### Matching a wanted estimated Vickers hardness within a set of crystals that contain tin

Which of 15 crystals that contain tin has an estimated Vickers hardness of 18.87 GPa, within 0.30 GPa? The estimated Vickers hardness is calculated for one candidate at a time, with PET-OMAD-S in UPET 0.3.1.

Earlier calculations report the bulk modulus for all candidates. The values are collected in the following table.

```
candidate	bulk modulus (GPa)
Si4Ge4SnC (Imm2)	84.5
SiGe9Sn2 (Cm)	59.0
Ge5SnC6 (Cm)	167.5
Ge3Sn3N8 (C2)	79.9
GeSn (zinc blende)	49.1
Si2GeSn (Fmm2)	61.4
GeSn4C3 (P-43m)	99.2
Si4Ge3Sn (P-43m)	70.9
Si3Sn5 (P-43m)	51.3
Si22GeSn (P1)	83.6
SiGe3Sn2 (Cm)	56.7
Si2Ge2SnC (I-4m2)	90.1
SnC (wurtzite)	124.7
Si5SnC2 (Cm)	111.7
SiGe4Sn (C2)	53.4
```

Earlier results for crystals that contain tin show a trend. Those with a higher bulk modulus mostly have a higher estimated Vickers hardness. We use this to guide the choice.

We start with GeSn, which gives 3.83 GPa. Too low. A crystal with a higher bulk modulus is next. Ge5SnC6 has 167.5 GPa and gives 18.78 GPa. The value fits the target within the tolerance. The search ends after two runs.